# Dependence of the density of MgS (rock salt) on the pressure

The question here is which pressure gives MgS (rock salt) a density of 2.59 g/cm³, within 0.01 g/cm³. It is answered by a series of r2SCAN calculations in the unnamed code. Calculations are available only at the settings -2, -1, 0, 0.3, 0.7, 1.5, 3, 5, 7.5 and 10 GPa.

The initial run is made at −1 GPa and gives 2.62 g/cm³. The value so far is too high. Since pressure raises the density, the next run used −2 GPa, which gave 2.59 g/cm³. This meets the target of 2.59 g/cm³ within the tolerance, and the search concludes after two runs.